Aim: find among 10 crystals that contain iron one whose density of states near the Fermi level is 0.406 states/eV per atom, within 0.030 states/eV per atom. Candidates are run one by one with PBE in CP2K. Each candidate's mean atomic mass is already on hand and is given in the table below.

```
candidate                  mean atomic mass (u)
FeMo (R-3m)                                  76
MnFe5Ge2Sn2 (Cm)                             72
FeNi6Pt (P4/mmm)                             75
Ga2FeCo (Pmc2_1)                             64
LaFeO3 (cubic perovskite)                    49
Nb3V3Fe2 (R3m)                               68
FeGe (C2/m)                                  64
CdFe4PbB4 (Cmmm)                             59
FeCoNi2B4 (Pm)                               34
Fe3Cu5 (Pmm2)                                61
```

Among crystals that contain iron, a higher mean atomic mass has mostly gone with a higher density of states near the Fermi level in earlier results. The search uses this as a guide. A first run on Ga2FeCo returns a density of states near the Fermi level of 0.799 states/eV per atom. Above target, hence a candidate with a lower mean atomic mass: LaFeO3, with 49 u, giving 0.421 states/eV per atom. That is the one. Two runs in all.